At what strain along [010] under uniaxial stress does the band gap of ScTaO4 (Cmc2_1) reach 3.198 eV, within 0.020 eV? Calculations with PBEsol in GPAW answer this. Only -1.5, 0, +1.5 and +3 % are open to calculation.

At 0 %, the result is 3.373 eV. The value is too high, and one point gives no direction. A second run at +1.5 % gives 3.211 eV. The target is 3.198 eV, and this result lies within the tolerance. We stop here.